Which of these 9 crystals with the fluorite structure has a maximum zone-centre phonon frequency without LO shift of 144.97 cm⁻¹, within 20.00 cm⁻¹? To find out, I calculate the maximum zone-centre phonon frequency without LO shift for one candidate at a time with MACE-MPA-0 in MACE. We already have the mean nearest-neighbour distance of each candidate from earlier calculations. I have listed them here:

| candidate | mean nearest-neighbour distance (Å) |
|---|---|
| NiAs2 | 2.555 |
| ZrSe2 | 2.853 |
| CoGe2 | 2.449 |
| ZrO2 | 2.233 |
| HfH2 | 2.044 |
| TiSi2 | 2.528 |
| ZrS2 | 2.712 |
| AuO2 | 2.184 |
| VO2 | 2.075 |

The choice was guided by earlier results for crystals with the fluorite structure, where those with a larger mean nearest-neighbour distance mostly had a lower maximum zone-centre phonon frequency without LO shift.

The first calculation, for ZrO2, gave 537.02 cm⁻¹. Too high, so the search moved to a larger mean nearest-neighbour distance. The next candidate, NiAs2 with 2.555 Å, gave 134.58 cm⁻¹. That matches the target of 144.97 cm⁻¹ within the tolerance, so this is the crystal I was looking for. It took two runs to find it.